This search covers 13 crystals of space group R-3m. The goal is a mean nearest-neighbour distance of 2.319 Å within 0.040 Å, and we calculate candidates one at a time using PBEsol in VASP 6.6.1. Below is the mean atomic mass for all candidates, known before the search starts.

```
candidate,mean atomic mass (u)
AlB12C2,12.05
B6Bi,39.12
ZnCdTe2,108.25
NaYO2,35.97
BaMgF4,39.60
K2Sn2O3,51.94
Ti4FeCuIr2,86.91
InBiSe2,120.44
SiGe5N8,35.95
TiVO4,27.13
CrAl2FeCo4,49.69
NaInCl4,46.60
Zr2VB6,33.14
```

To pick the next candidate, it helps that in earlier results for crystals of space group R-3m, those with a higher mean atomic mass mostly had a larger mean nearest-neighbour distance. The search begins with SiGe5N8. Its mean nearest-neighbour distance is 1.907 Å. That is too low, so a crystal with a higher mean atomic mass is next: K2Sn2O3, whose mean atomic mass is 51.94 u. It gives 2.309 Å. This is the crystal we were looking for, so the search stops here.